Among 12 crystals with the wurtzite structure, we seek one whose lattice parameter c equals 8.968 Å within 0.090 Å, evaluating the candidates one after another with PET-MAD-S 1.6 in UPET. The following table collects the mean atomic mass, which is known in advance for all candidates.

```
candidate  mean atomic mass (u)
LiCl                       21.2
CdS                        72.2
AlSb                       74.4
TaAs                      127.9
GaSb                       95.7
ZnTe                       96.5
InSb                      118.3
CdAs                       93.7
InSe                       96.9
BeTe                       68.3
InP                        72.9
CuSe                       71.3
```

For crystals with the wurtzite structure, earlier results indicate that the lattice parameter c is mostly larger where the mean atomic mass is higher, and the search made use of this.

The search starts with AlSb, for which the lattice parameter c is 7.170 Å. The result is below the target, so TaAs, with a higher mean atomic mass of 127.9 u, is calculated next and gives 9.010 Å. This is the crystal that was sought, and the search ends here.